Task: find the pressure at which the lattice parameter a of FeCo2Te4 (C2/m) reaches 12.19 Å, within 0.03 Å. Calculations with PBE in VASP answer this. Calculations can be set up at 0, 2.5, 5 and 10 GPa and at no other settings.

Run 1 is at 0 GPa: 12.53 Å.

Pressure usually shortens the lattice parameters. As the value is too high, 5 GPa is the next setting to try. It gives 12.19 Å.

With this result inside the tolerance, the search ends. It took two runs.